## Reaching a set ionisation energy in Al2AsP (Pmn2_1) by varying the thickness of a film with (110) faces

I looked for the thickness of a film with (110) faces at which the ionisation energy of Al2AsP (Pmn2_1) hits 5.332 eV (tolerance 0.010 eV), using PBE in SIESTA 5.4.2. The structures were relaxed with r2SCAN beforehand. Runs are only available at 3.4, 6.8, 10.2 and 13.6 Å.

A first run at 3.4 Å gives 5.565 eV. The value from the first run, at the edge of the available settings, is too high. That leaves one direction only, and 6.8 Å gives 5.427 eV.

Right direction, but not far enough, so next is 10.2 Å: 5.335 eV. Close enough to 5.332 eV, so that ends the search after three runs.